Target: a transverse strain of -0.38 % for Co7Rh (C2/m), within 0.06 %, set by strain along [001] under uniaxial stress. Runs use PBEsol in VASP. Runs can be performed at -2, -1, +1 and +2 % and at no other setting.

A first run at -1 % yields 0.30 %. The value so far is too high. Since a crystal that is stretched in one direction usually shrinks across it, the next setting is +1 %, which gives -0.28 %. Moving further in the same direction, a run at +2 % gives -0.56 %. The search ends without a match. Settings +1 % and +2 % are neighbours whose results bracket -0.38 %, yet both fall outside the tolerance. Closest is +1 %, at -0.28 %, and a straight line between the two results meets the target near +1.4 %.